# Search for a prescribed formation energy among crystals of space group P1 that contain sulfur

Among 12 crystals of space group P1 that contain sulfur, we seek one with a formation energy of -1.023 eV/atom ± 0.040 eV/atom, computing candidates in turn with PBE+D3(BJ) using VASP 6.6.1. From earlier calculations, the candidates have the following volumes per atom:

| candidate | volume per atom (Å³) |
|---|---|
| PtSeS | 18.5 |
| SeS5 | 23.9 |
| In4SeS3 | 23.9 |
| ZnCdAsPS6 | 21.0 |
| In4Sb4Te10SeS | 30.1 |
| Li4H4SeSO10 | 10.6 |
| Mo3Se2S4 | 18.1 |
| SnSeS | 24.1 |
| SeS | 23.9 |
| NbWMoS6 | 17.5 |
| W4Se3S5 | 18.4 |
| TaNbW2S8 | 17.8 |

For crystals of space group P1 that contain sulfur, earlier results link a larger volume per atom mostly to a higher formation energy. This guides the selection.

In4Sb4Te10SeS is tried first, with a formation energy of -0.196 eV/atom. The value is too high. ZnCdAsPS6, with a smaller volume per atom (21.0 Å³), gives -0.399 eV/atom. This is too high, so a crystal with a smaller volume per atom follows: NbWMoS6 (17.5 Å³), giving -1.044 eV/atom. The search stops here: this is the crystal sought.